Question: at which biaxial strain in the (001) plane does the volume per atom of MgZn2Be2O5 (Cm) reach 10.03 Å³, within 0.01 Å³? Calculations with CHGNet 0.3.0 in the chgnet package are used to find out. Calculations are limited to -3, -1.5, 0, +1.5 and +3 %.

Run 1, at +1.5 %, yields 9.98 Å³. Current value too low. As stretching a crystal usually gives it more volume, +3 % is the setting to try now. It gives 10.03 Å³. This meets the target of 10.03 Å³. Search ends.